**Finding the strain along [001] under uniaxial stress that gives Mg2ZnCd3S6 (P2/m) the wanted mean nearest-neighbour distance**

Question: at which strain along [001] under uniaxial stress does Mg2ZnCd3S6 (P2/m) reach a mean nearest-neighbour distance of 2.5972 Å, to within 0.0001 Å? The answer comes from PBEsol calculations run in VASP. Keep in mind that results exist only at -3, -2, -1 and 0 %.

Starting at -3 %, we get 2.5974 Å. An extreme setting was tried first. The value there is too high. Only one direction is left open. Setting -1 % is run next. It yields 2.5929 Å. The target lies between the results at -3 % and -1 %, so the next run is at -2 %, in between. It gives 2.5971 Å. This is close enough to the target of 2.5972 Å, and the search ends after three runs. Between the runs, an interpolated estimate for exactly 2.5972 Å is about -2.33 %.